**Search of films with (11-20) faces for a set value of ionisation energy**

An ionisation energy of 5.05 eV, to within 0.06 eV, is sought among 9 films with (11-20) faces. Each candidate in turn is calculated with rev-vdW-DF2 in VASP 6.6.1. All crystal structures were relaxed beforehand with PBE. Previous calculations give the band gap for each of the candidates. These values are set out in the table that follows.

```
candidate          crystal structure                     film  band gap (eV)
CaHfPN(11-20)                    R3m                    7.0 Å          0.894
InAs(11-20)                 wurtzite                    8.7 Å          0.892
Zn2SeS(11-20)                    R3m                    5.9 Å          2.014
Ge2PbTe3(11-20)                    –  13 Å, Pb at the surface          0.447
Mg2GeSe3(11-20)                P-3m1                    7.9 Å          1.206
Al4BiSbAs2(11-20)                R3m                   10.7 Å          0.393
CdGe2Te3(11-20)                    –  13 Å, Cd at the surface          0.420
Al5As4P(11-20)                   R3m                    4.0 Å          1.991
ZnCd2Te3(11-20)                 P3m1                    6.9 Å          1.397
```

In earlier results for films with (11-20) faces, a higher ionisation energy was mostly found where the band gap was larger. This relation, limited to films with (11-20) faces, is used to select candidates.

For CaHfPN(11-20), the first candidate, the ionisation energy comes out at 4.06 eV.

The result is below the target, which points to a crystal with a larger band gap. Al5As4P(11-20), whose band gap is 1.991 eV, gives 5.85 eV.

The last two results, taken on a straight line, point to a band gap of about 1.501 eV. Of those still untried, ZnCd2Te3(11-20) (1.397 eV) lies closest, and it gives 5.45 eV.

This is too high, so the next candidate has a smaller band gap: Mg2GeSe3(11-20), with 1.206 eV. It gives 5.06 eV.

The crystal sought has therefore been found, after four runs.